For CoRh (WC type), the share of Co replaced by Ni is sought that gives a net spin moment per atom of 0.849 μB to within 0.020 μB. Each setting is evaluated with LDA (VWN) in FLEUR. The crystal structures were relaxed beforehand with PBEsol. Runs can be carried out at 0, 33.3, 66.7 and 100 %, and at no other settings.

The first run, at 100 %, gives 0.661 μB. Because the opening run at the extreme end of the range already produced a value below the target, the search could move in one direction only. At 33.3 % the result was 0.952 μB.

Drawing a straight line through the two most recent results puts the target near 57 %. The closest setting that can be used, 66.7 %, yields 0.840 μB. Since the target of 0.849 μB is met within the tolerance, the search stops here.

In order of execution, the runs are summarized in the table below.

| share replaced (%) | net moment per atom (μB) |
|---|---|
| 100 | 0.661 |
| 33.3 | 0.952 |
| 66.7 | 0.840 |